At which strain along [11-20] under uniaxial stress does Zn2SeS (P3m1) reach a minimum direct gap of 1.55 eV, within 0.01 eV? AM05 calculations in VASP answer this. Runs are possible only at 0, +1.5, +3 and +4.5 %.

First, at +1.5 %, the result is 1.49 eV. Too low, so a probe at 0 % follows and gives 1.55 eV. The target of 1.55 eV is met within the tolerance, and the search stops here.